We wish to know the biaxial strain in the (0001) plane at which the volume per atom of Ti2AlN (P6_3/mmc) comes to 12.906 Å³, give or take 0.040 Å³. Calculations with PBEsol, carried out in VASP, will settle the question. Only the settings -2.4, -1.2, 0, +1.2 and +2.4 % can be computed. Intermediate values are not available.

The opening run is made at +1.2 %, and it returns 13.100 Å³.

Our value is too high at this stage. Since stretching a crystal usually gives it more volume, the next setting to try is 0 %, and it gives 12.888 Å³.

This lies within the tolerance, so we are finished after two runs.